### Target strain normal to the plane for Mo4Se7S (Pm): a search over biaxial strain in the (001) plane

Question: what biaxial strain in the (001) plane gives Mo4Se7S (Pm) a strain normal to the plane of 0.836 %, within 0.100 %? The runs below use PET-MAD-S 1.6+D3(BJ) as implemented in UPET. The settings I can compute are limited to -3, -1.5, +1.5 and +3 %.

My first run is at −1.5 %. It gives 0.402 %. Result so far: too low. It is known that a crystal that is stretched in a plane usually gets thinner across it, which points to −3 %. That run gives 0.854 %. It matches the target of 0.836 % within the tolerance. Search complete. By interpolation, the setting for exactly 0.836 % is about −2.94 %.